# Adjusting the strain along [11-20] under uniaxial stress to set the volume per atom of CoMoSi (P-62m)

We sought the strain along [11-20] under uniaxial stress at which the volume per atom of CoMoSi (P-62m) reaches 12.355 Å³, within 0.007 Å³, using PET-MAD-S 1.6 calculations in UPET. Runs can be carried out only at -1.5, -0.75, 0, +0.75 and +1.5 %, with no intermediate settings.

A first calculation at 0 % gives a value of 12.386 Å³. With the current value too high, the choice of the next setting follows from the fact that stretching a crystal usually gives it more volume. Accordingly, -0.75 % is calculated next and yields 12.358 Å³. The result lies close enough to 12.355 Å³ to fall within the tolerance, and no further runs are needed.